Selection from crystals with the wurtzite structure by minimum optical phonon frequency

Which of 12 crystals with the wurtzite structure has a minimum optical phonon frequency of 91 cm⁻¹, within 7 cm⁻¹? The minimum optical phonon frequency is calculated for one candidate at a time with PET-MAD-S 1.6 in UPET.

From earlier calculations, the mean nearest-neighbour distance values are as follows.

```
candidate  mean nearest-neighbour distance (Å)
InAs                                    2.6423
MgSe                                    2.5779
LiF                                     1.8589
InN                                     2.1592
GaAs                                    2.4554
CdTe                                    2.8388
AlAs                                    2.4584
SiGe                                    2.4021
AlN                                     1.8881
ZnTe                                    2.6458
GaN                                     1.9454
BP                                      1.9628
```

The choice follows a trend seen in earlier results for crystals with the wurtzite structure: where the mean nearest-neighbour distance is larger, the minimum optical phonon frequency is mostly lower.

The search starts with CdTe, which gives 30 cm⁻¹.

Since the value is below the target, a candidate with a smaller mean nearest-neighbour distance follows: MgSe, at 2.5779 Å. Result: 60 cm⁻¹.

Linear estimate: mean nearest-neighbour distance about 2.3083 Å. Nearest remaining candidate: SiGe, at 2.4021 Å. Result: 81 cm⁻¹.

Too low. The next choice is InN, whose mean nearest-neighbour distance is smaller at 2.1592 Å. It yields 87 cm⁻¹.

It matches the target of 91 cm⁻¹. Search complete after four runs.